Selecting a crystal from crystals that contain tantalum by its longitudinal speed of sound

Among 13 crystals that contain tantalum, I look for one whose longitudinal speed of sound is 7.32 km/s within 0.10 km/s. Each candidate gets its own HSE06 calculation in the unnamed code. Earlier calculations provide the volume per atom for all candidates, as follows.

```
candidate,volume per atom (Å³)
TaNbN (P4/nmm),13.0
TaVB4 (Pmma),8.4
Ta2VC3 (P-3m1),10.3
Y2TaAs3O (Immm),21.1
TaN (WC type),10.7
TaNbIn2O8 (P2),12.0
TaW2Mo3 (P4/mmm),15.9
TaCu2 (P6/mmm),13.7
TaV3C4 (Pm-3m),9.4
Sc2TaNbO8 (P2),11.6
TaWMo2N4 (Amm2),10.1
HfTaAl4 (F-43m),16.3
TaMo7 (P4/mmm),15.7
```

Earlier results for crystals that contain tantalum show that those with a larger volume per atom mostly have a smaller value of longitudinal speed of sound. I use this to choose the next candidate.

1. For Y2TaAs3O, the first candidate, the longitudinal speed of sound comes out as 5.12 km/s.
2. Too low, so I move to a smaller volume per atom and pick TaCu2 (13.7 Å³). The result is 4.84 km/s.
3. With TaCu2 the result went the wrong way, which shows that the volume per atom is not the only factor. I carry on. Since the result is too low, TaV3C4 is chosen next for its smaller volume per atom (9.4 Å³). Its calculation yields 8.96 km/s.
4. A straight line through the last two results puts the target at a volume per atom of about 11.1 Å³. Of the candidates left, TaN comes nearest, with 10.7 Å³, and it gives 6.99 km/s.
5. The straight line through the last two results crosses the target at a volume per atom near 10.5 Å³. The nearest candidate still open is Ta2VC3, with 10.3 Å³, and its result is 7.36 km/s.

That matches the target of 7.32 km/s within the tolerance, and I stop after five runs.